## SnS (Pnma): mean nearest-neighbour distance against share of S replaced by Te

The goal is a mean nearest-neighbour distance of 2.888 Å for SnS (Pnma), within 0.030 Å. The setting varied is the share of S replaced by Te. Calculations use rev-vdW-DF2 in VASP 6.6.1. Runs are possible only at the following settings: 0, 12.5, 62.5, 75 and 100 %.

The search starts at 62.5 %. The result is 2.776 Å. Since the value is too low, the setting has to change. Which way to change it is unknown after one run. The run at 100 % gives 2.974 Å.

The linear estimate through the two latest points is 84 %. Rounded to an available setting, this is 75 %. The calculation there gives 2.819 Å. For 75 % and 100 %, the two results lie on opposite sides of 2.888 Å. These settings are neighbours, so no setting in between can be tried. Neither result is within the tolerance. The closer one is 2.819 Å, from 75 %. Linear interpolation gives an estimate of about 86 %.